**MoSe2 (P6_3/mmc): adjusting strain along [0001] under uniaxial stress to reach a chosen static permittivity**

Goal: find the strain along [0001] under uniaxial stress at which the static permittivity of MoSe2 (P6_3/mmc) reaches 15.06, within 0.04. We run PBE+D3(BJ) calculations in VASP. We can run the calculations only at -1, 0, +1 and +2 %.

We start at +2 % and get 14.26.

Since the first run already uses an extreme setting and its value is too low, the search can only move one way. +1 % is next and gives 14.52.

Drawing a straight line through the last two points puts the target near −1.1 %. At −1 %, the nearest option, we obtain 15.08.

The value is close enough to 15.06, so the search closes after three runs.